Drude plasma energy across crystals that contain hafnium: search for a target value

The task was to identify, among 12 crystals that contain hafnium, a crystal with a Drude plasma energy of 4.58 eV ± 0.10 eV. I calculated candidates one by one using PBE in VASP. The table below gives the volume per atom of each candidate, taken from earlier calculations.

\begin{tabular}{lrr}
\hline
candidate & structure & volume per atom (Å³) \\
\hline
HfCrC2 & R-3m & 10.6 \\
HfCoSi & half-Heusler & 16.1 \\
HfTiSi2 & R-3m & 17.8 \\
HfTa2C3 & Immm & 11.6 \\
HfNbC2 & P-3m1 & 12.6 \\
Zr3Hf & Imm2 & 23.2 \\
HfTiCN & P4/mmm & 11.1 \\
HfTiNbN3 & I4mm & 10.8 \\
HfTi2N3 & I4/mmm & 10.4 \\
Hf2Zn & I4/mmm & 19.8 \\
ZrHf & WC type & 22.9 \\
HfTiB4 & Immm & 9.3 \\
\hline
\end{tabular}

I guide the choice by a trend seen in earlier results for crystals that contain hafnium: those with a larger volume per atom mostly have a lower Drude plasma energy. I started with Zr3Hf and obtained 3.85 eV. To bring the value up, I picked Hf2Zn, with a smaller volume per atom (19.8 Å³), and got 4.25 eV. A straight line through the last two results puts the target at a volume per atom of about 17.0 Å³. Of the remaining candidates, HfTiSi2 comes nearest (17.8 Å³), and it gave 2.42 eV. Against the rule of thumb, HfTiSi2 moved away from the target. Since the volume per atom does not decide everything, I carried on. To bring the value up, I picked HfTi2N3, with a smaller volume per atom (10.4 Å³), and got 6.51 eV. From a straight line through the last two results, the target lies at a volume per atom of about 13.9 Å³. The run for HfNbC2, the nearest remaining candidate at 12.6 Å³, gave 4.54 eV. This crystal is the one I was looking for.